### Finding the biaxial strain in the (001) plane at which GaIn3N4 (Pm) reaches a target strain normal to the plane

Target: a strain normal to the plane of 1.31 % ± 0.20 % for GaIn3N4 (Pm). Runs with PBE in ABINIT 10.8.3 vary the biaxial strain in the (001) plane until the target is met. Runs are possible only at -2, -1, +1 and +2 %.

At -2 %, the first result is 1.63 %.

Because a crystal that is stretched in a plane usually gets thinner across it, a value that is too high calls for a step toward +1 %. That run yields -0.80 %.

The results at -2 % and +1 % bracket the target, so -1 %, between them, comes next and gives 0.80 %.

-2 % and -1 % sit next to each other in the list of settings. Their results enclose 1.31 %, but each misses it by more than the tolerance. The search stops here with -2 % as the closest, at 1.63 %. A straight line between the two points crosses the target near -1.6 %.